Finding the biaxial strain in the (001) plane that gives AlPO4 (I-4) a target band gap

Which biaxial strain in the (001) plane brings the band gap of AlPO4 (I-4) to 6.392 eV, within 0.010 eV? Calculations with r2SCAN in the unnamed plane-wave code can answer this. It should be said that the calculations are restricted to -2, -1, 0, +1 and +2 %.

At 0 %, the calculation gives 6.500 eV. Because the result is too high and the trend is not yet known, I ran a second calculation at +2 %. The result was 6.398 eV. The result is within the tolerance, which ends the search after two runs.